### The longitudinal speed of sound of crystals that contain tin: a screening

Calculations with PBEsol in VASP, one candidate at a time, should find which of 14 crystals that contain tin has a longitudinal speed of sound of 3.9 km/s within 0.1 km/s.

The known mean atomic mass of all candidates appears in the following table.

| candidate | mean atomic mass (u) |
|---|---|
| SnC (rock salt) | 65 |
| SiGeSn2O8 (Pmmm) | 39 |
| BaHf2SnO6 (P4/mmm) | 71 |
| Hg2GeSnAs4 (I-4) | 112 |
| SnNF (half-Heusler) | 51 |
| Cu2ZnSnS4 (I-42m) | 55 |
| OsSnSe (Pmn2_1) | 129 |
| Si2Ge3Sn (Cm) | 65 |
| SnO2 (I4_1/amd) | 50 |
| Ge5Sn3 (P-43m) | 90 |
| NiAg5Sn2 (Pmm2) | 104 |
| Si4GeSnN8 (Pm) | 30 |
| Sr6SnPbO2 (Fm-3m) | 88 |
| HfGe2SnO8 (I-4m2) | 48 |

The choice follows a trend from earlier results for crystals that contain tin: those with a higher mean atomic mass mostly have a lower longitudinal speed of sound.

Starting with SnC, we find a longitudinal speed of sound of 6.0 km/s.

This is too high, so the next candidate has a higher mean atomic mass: NiAg5Sn2, with 104 u. It gives 3.9 km/s.

That matches the target of 3.9 km/s, and the search stops after two runs.